Crystals of three elements screened for a given formation energy

This search went through 13 crystals of three elements to find one with a formation energy of −0.5718 eV/atom, within 0.1000 eV/atom, with the formation energy obtained for each candidate in turn from PBE calculations in VASP. We started from the mean nearest-neighbour distance of the candidates, which earlier calculations had already provided, as given below.

| candidate | structure | mean nearest-neighbour distance (Å) |
|---|---|---|
| SrBe3O4 | P-62c | 1.71 |
| GaIn4Sb5 | Cm | 2.80 |
| SnPb3O | Pm-3m | 2.76 |
| AlCo2Ni | Pmmm | 2.49 |
| La2PdO4 | Cmce | 2.24 |
| LiGaO2 | P4_12_12 | 1.88 |
| K8Te3Se | Pm-3m | 3.46 |
| AlSbO4 | P3_221 | 1.79 |
| Al2GaP3 | Imm2 | 2.38 |
| Sc3GaN4 | P4/mmm | 2.19 |
| Au2PbSb2 | Cmcm | 2.66 |
| Cd2TeSe | R-3m | 2.94 |
| NbW2C3 | Immm | 2.19 |

For crystals of three elements, earlier results had shown that the mean nearest-neighbour distance and the formation energy mostly rose together, with a larger mean nearest-neighbour distance giving a higher formation energy. We relied on this when choosing. We started with AlCo2Ni, which gave −0.1736 eV/atom. With the result too high, we chose La2PdO4, whose mean nearest-neighbour distance of 2.24 Å was smaller. Its calculation gave −2.5217 eV/atom. The last two results, joined by a straight line, suggested a mean nearest-neighbour distance of about 2.45 Å. The next run was therefore for Al2GaP3, at 2.38 Å, and gave −0.5592 eV/atom. This was the crystal we had been looking for, and the search ended there.